This search goes through 9 crystals that contain phosphorus looking for a volume per atom of 22.37 Å³ within 0.30 Å³. The volume per atom of each candidate comes from a separate PET-MAD-S 1.6 calculation in UPET 0.3.1. The table below lists the mean atomic mass of each candidate, which is already known.

```
candidate          mean atomic mass (u)
Mg3AsP (Cmme)                      35.8
Ga5SbAs2P2 (Cm)                    68.2
Al3PN4 (P3m1)                      21.0
In3P2N (P3m1)                      70.1
Mg3P2 (P-3m1)                      27.0
In5As3P2 (Imm2)                    86.1
Mg3SbAsP4 (P-43m)                  43.7
Al2In2AsP3 (Pmm2)                  56.4
RbInPbP2 (P-4m2)                   93.9
```

The search draws on a trend seen in earlier results for crystals that contain phosphorus: a higher mean atomic mass mostly comes with a larger volume per atom. For Mg3SbAsP4, the first candidate, we get 23.66 Å³. The result is above the target. Next is Mg3AsP, whose mean atomic mass is lower at 35.8 u, and it comes out at 22.40 Å³. Since the value is within the tolerance, this is the crystal the search was meant to find.